Searching crystals of space group R-3m for a target maximum zone-centre phonon frequency without LO shift

The question here is which of 10 crystals of space group R-3m has a maximum zone-centre phonon frequency without LO shift of 570.8 cm⁻¹, within 20.0 cm⁻¹. We calculate the maximum zone-centre phonon frequency without LO shift one candidate at a time, with optB88-vdW in CP2K.

Here is the bulk modulus for each candidate, as found in earlier calculations.

```
candidate,bulk modulus (GPa)
CsLaTe2,27.66
LiAlS2,64.19
HgPbTe2,40.41
CsBiS2,40.45
ZrGeN2,153.89
As2Te2Se,34.98
GeSnN2,127.98
LaTlTe2,30.66
HfGeN2,160.01
LaTlS2,44.45
```

In earlier results for crystals of space group R-3m, the maximum zone-centre phonon frequency without LO shift was mostly higher where the bulk modulus was higher. We use that to pick the next candidate.

Our first calculation is for ZrGeN2, with a result of 543.9 cm⁻¹. That is too low, so we move to a crystal with a higher bulk modulus: HfGeN2, at 160.01 GPa. It gives 558.9 cm⁻¹. Since the value is within the tolerance, this is the crystal the search was meant to find.